# Searching crystals that contain carbon for a wanted Young's modulus

The task is to find which of 16 crystals that contain carbon has a Young's modulus of 398.43 GPa, within 10.00 GPa. For this, the Young's modulus of one candidate after another is calculated with PET-OMat-S, using UPET.

The formation energy of each candidate is known from earlier calculations and is listed in the following table.

| candidate | structure | formation energy (eV/atom) |
|---|---|---|
| WSi3C4 | P-43m | 0.1970 |
| CrMoTe2C2 | P2/m | 0.7403 |
| TaNb4C5 | R-3m | -0.5465 |
| Hf2TiCN2 | P-3m1 | -1.5319 |
| Nb4WCN4 | P3m1 | -0.8199 |
| ZrNb2CN2 | P3m1 | -1.0337 |
| V2AlC | R3m | -0.5362 |
| ZrHf2BCN | Pc | -1.1433 |
| LaCeB8C4 | I4/mmm | -0.0090 |
| Nb5CN4 | R-3m | -0.8492 |
| Zr4Nb2C3N3 | Pm | -1.2530 |
| SiC | zinc blende | -0.2671 |
| Zr2VCN2 | Immm | -1.2305 |
| TaNbMoC3 | Imm2 | -0.3536 |
| NbSi4C5 | R3m | -0.0853 |
| Zn2Ni6C | Fm-3m | -0.1857 |

The choice of candidates can be guided by earlier results for crystals that contain carbon. In those, the Young's modulus was mostly lower when the formation energy was higher.

The search is started with Nb5CN4. Its Young's modulus comes out as 275.63 GPa.

A lower formation energy should bring the value up, so Hf2TiCN2 is chosen, with -1.5319 eV/atom. Its result is 401.82 GPa.

This crystal is therefore the one that was looked for, and the search is complete.